**Pressure as a control parameter for the volume per atom of TiSnPb2O6 (P4/mmm)**

For TiSnPb2O6 (P4/mmm), the pressure required to bring the volume per atom to 12.894 Å³, within 0.050 Å³, was established by a series of MACE-MPA-0 calculations with MACE 0.3.16. Runs can be performed only at the settings 0, 5, 10 and 15 GPa, and no intermediate values are accessible.

The search was started at 0 GPa, where 13.243 Å³ was found. The value obtained so far was too high. Since pressure lowers the volume per atom, the search moved to 5 GPa, which gave 12.865 Å³. This result agrees with the target within the tolerance, so that no further runs were required. Exactly 12.894 Å³ would be reached at approximately 4.62 GPa, as estimated by interpolation between the runs.